Solving for pressure at a prescribed mean nearest-neighbour distance of CoNi2B3 (C2/m)

Task: find the pressure at which CoNi2B3 (C2/m) has a mean nearest-neighbour distance of 1.917 Å (tolerance 0.001 Å). Method: PBEsol, in VASP 6.6.1. The admissible settings are 0, 1.5, 3 and 6 GPa, and no others.

Starting at 0 GPa: 1.928 Å.

Result so far: too high. Known relation: pressure usually brings the atoms closer together. Next setting accordingly: 3 GPa. Value: 1.923 Å.

The linear estimate is about 6.6 GPa, and the nearest setting available is 6 GPa. It gives 1.917 Å.

This is close enough to the target, and the search ends here after three runs.

The runs, in order of execution:

| pressure (GPa) | mean nearest-neighbour distance (Å) |
|---|---|
| 0 | 1.928 |
| 3 | 1.923 |
| 6 | 1.917 |